On the strain along [010] under uniaxial stress required for a given band gap of ZrS3 (P2_1/m)

For ZrS3 (P2_1/m), the strain along [010] under uniaxial stress is sought at which the band gap comes to 1.38 eV, within 0.02 eV. Each run is a calculation with r2SCAN-L in VASP 6.6.1. The structures used here are those obtained from a previous relaxation with r2SCAN+D3(BJ). The set of settings at which calculations were possible is limited to -3, -1.5, 0, +1.5 and +3 %.

At -3 %, the initial run yields 1.03 eV. A value that is too low at an extreme setting leaves only one direction open. Accordingly, -1.5 % was examined next, and it gave 1.21 eV. On a linear estimate from the last two points, the target should be reached at roughly -0.1 %. At 0 %, the nearest setting available, the calculation gives 1.37 eV. This value meets the target of 1.38 eV within the tolerance, so no further runs are required.